**Which isotropic strain puts the volume per atom of ZnO (wurtzite) where we want it**

To find the isotropic strain that brings the volume per atom of ZnO (wurtzite) to 11.90 Å³ (within 0.04 Å³), I ran a series of PBEsol calculations with the unnamed plane-wave code. The settings available are 0, +0.6, +1.2, +1.8, +2.4 and +3 %. No other values can be run.

The first run, at +0.6 %, gives 11.99 Å³. At this point the result is too high. The physics helps here: a stretched lattice has more volume per atom. So 0 % is the sensible next step, and it returns 11.78 Å³. Neither 0 % nor +0.6 % is within the tolerance, although the target of 11.90 Å³ sits between their results and no setting lies between them. The closest result belongs to +0.6 %: 11.99 Å³. A linear estimate places the target at about +0.34 %.